# Which of the crystals of four elements has the wanted maximum zone-centre phonon frequency without LO shift

We look among 16 crystals of four elements for one with a maximum zone-centre phonon frequency without LO shift of 257.1 cm⁻¹, within 20.0 cm⁻¹. The maximum zone-centre phonon frequency without LO shift is calculated with PET-OMat-S in UPET 0.3.1, one candidate after another.

The known values of the mean atomic mass for all candidates are collected in the table below.

| candidate | structure | mean atomic mass (u) |
|---|---|---|
| WGe3Pb3O12 | R3 | 64.0 |
| V2CuAuS4 | P-6m2 | 61.3 |
| LiInPtPb | F-43m | 131.0 |
| Ga2SbAs2P | I-4m2 | 73.7 |
| TiTaNb2Ir8 | R3m | 162.7 |
| Lu3PdPt2Bi3 | Imm2 | 183.2 |
| ZnCdHgSe3 | P3m1 | 102.5 |
| Ti2TaRu4Mo | P4/mmm | 97.1 |
| ZrHfNb4N6 | C2/m | 60.4 |
| MgMnZnN3 | Cc | 31.1 |
| ZrMoSi3Ge | Amm2 | 57.3 |
| La2AlCoO6 | P4/mmm | 46.0 |
| LiAl2AgTe4 | I-4 | 84.9 |
| Mg4SnSe3S2 | R-3m | 51.7 |
| Mg2Pb2SeS3 | P3m1 | 79.8 |
| AlRuSb2O6 | C2/m | 46.8 |

The search is guided by a trend seen in earlier results for crystals of four elements, namely that those with a higher mean atomic mass mostly have a lower maximum zone-centre phonon frequency without LO shift.

We begin with La2AlCoO6, whose maximum zone-centre phonon frequency without LO shift comes out at 653.6 cm⁻¹. Too high. Following the rule of thumb, we move to a higher mean atomic mass and calculate LiInPtPb (131.0 u), which gives 228.5 cm⁻¹. To raise the value, the next candidate is Ti2TaRu4Mo, with a lower mean atomic mass, namely 97.1 u. Its result is 264.8 cm⁻¹. This crystal therefore meets the target of 257.1 cm⁻¹ within the tolerance, and the search ends after three runs.